Here the task was to find, among 13 crystals of space group P3m1, a crystal with a bulk modulus of 88.17 GPa (tolerance 9.00 GPa). We worked through them one by one with PET-OMat-S calculations in UPET 0.3.1.

Earlier calculations had already given us the volume per atom of all the candidates. They are listed here.

```
candidate   volume per atom (Å³)
MnFe3Co10                  10.73
Ba3Te2Se                   42.16
InTlSbN                    24.34
ZrHf2MoN4                  11.77
Al4GaInAs6                 24.53
GaIn2N3                    14.65
TiTa2Co8W                  12.36
ZrNb4AlN6                  10.82
Si3SnC4                    11.90
TiNbVN3                     9.86
AlGaBP3                    17.73
AlInAs2                    26.45
MgCdSnS3                   21.30
```

We relied on a trend from earlier results for crystals of space group P3m1: a larger volume per atom mostly came with a lower bulk modulus.

We picked InTlSbN to start with, and it came out at 40.21 GPa. To bring the value up, the next pick had a smaller volume per atom. It was AlGaBP3, whose volume per atom was 17.73 Å³, and the result was 94.65 GPa. So this crystal was the one, and the search ended.